Finding the share of P replaced by As that gives Al3Ga2InP6 (Cm) the wanted density

So here's the problem: for Al3Ga2InP6 (Cm), what share of P replaced by As gives a density of 3.4 g/cm³, to within 0.1 g/cm³? We'll work it out with PBEsol calculations in the unnamed code. We can only run the calculation at a fixed set of settings, namely 0, 33.3, 66.7, 83.3 and 100 %.

So first we try 66.7 %. That gives 4.3 g/cm³. We're above the target, and from one run we can't see which way to go. The next run, at 0 %, gives 3.4 g/cm³. This is close enough to the target of 3.4 g/cm³, and we can stop.